### Finding the pressure that gives NaMnPO4 (Pnma) a wanted lattice parameter b

Question: at what pressure is the lattice parameter b of NaMnPO4 (Pnma) equal to 6.2790 Å, within 0.0100 Å? Method: MACE-MPA-0 calculations with MACE. Only the settings 0, 3, 6, 9 and 12 GPa are available for runs.

The search begins at 12 GPa, which gives 6.2463 Å. The current value is too low. Since pressure usually shortens the lattice parameters, we choose 9 GPa, and the result is 6.2823 Å. That is close enough to the target of 6.2790 Å, and we are done after two runs. An interpolation between the runs puts exactly 6.2790 Å at about 9.28 GPa.